# Finding the biaxial strain in the (100) plane that gives Ir2RuWO8 (Cmmm) a chosen mean nearest-neighbour distance

The question here is at which biaxial strain in the (100) plane the mean nearest-neighbour distance of Ir2RuWO8 (Cmmm) reaches 1.947 Å, within 0.002 Å. We answer it with PBE calculations in VASP. We can run the calculation at -3, -2, -1 and 0 %, and at no other setting.

The first run, at 0 %, gives 1.964 Å. The result so far is too high, and stretching a crystal usually moves its atoms apart. On that basis the search continues with -2 %, which returns 1.950 Å.

We need to go further in the same direction, and -3 % gives 1.942 Å. Between the neighbouring settings -3 % and -2 % the result crosses the target of 1.947 Å, but neither run is within the tolerance. We therefore report the closer one, -2 %, with 1.950 Å. A straight line through the two results suggests the target lies at about -2.4 %.